We have 9 crystals that contain palladium and want the one whose Debye temperature is 269.7 K, give or take 4.0 K. Each candidate is calculated separately with EAM in LAMMPS 22 Jul 2025.

Earlier calculations give the following volumes per atom for the candidates:

| candidate | structure | volume per atom (Å³) |
|---|---|---|
| Pd5Mo | P-62m | 15.4 |
| Fe2PdPt | Cmmm | 13.0 |
| Co6NiPd | Pmn2_1 | 11.7 |
| FePd3 | Cu3Au type | 14.0 |
| Ni5Pd2 | Immm | 12.2 |
| NiAg2Pd | Pmmm | 15.1 |
| Ni4Pd | C2/m | 11.8 |
| CoCuPdPt | Pmmm | 12.9 |
| Fe7PdPt8 | Cmmm | 13.1 |

For crystals that contain palladium, previous results suggest that the volume per atom and the Debye temperature tend to move in opposite directions. So a candidate with a larger volume per atom is likely to have a lower Debye temperature. First up is FePd3, with a Debye temperature of 319.6 K. Too high. A larger volume per atom should help, so Pd5Mo is next, with a volume per atom of 15.4 Å³, and it gives 247.5 K. A straight line through the last two results puts the target at a volume per atom of about 15.0 Å³. Of the remaining candidates, NiAg2Pd comes nearest (15.1 Å³), and it gives 270.0 K. So this crystal is the one, found after three runs.